**Searching over the pressure to reach a target change in volume per atom for Sr3HfTi2O9 (P4/mmm)**

Our goal was a change in volume per atom of -7.13 %, within 0.30 %, for Sr3HfTi2O9 (P4/mmm). The question was which pressure gave this, and we found out by calculation with r2SCAN in the unnamed code. We restricted ourselves to 4, 8, 12 and 16 GPa, because no calculations could be carried out at any other setting.

We started at 12 GPa and got -5.67 %.

The value was above the target, but a single run did not show the direction to move in. We tried 8 GPa next and got -3.96 %.

A linear estimate from the last two runs put the target near 15.4 GPa. We used 16 GPa, the closest setting we could take, and obtained -7.23 %.

This met the target of -7.13 % within the tolerance, so we stopped.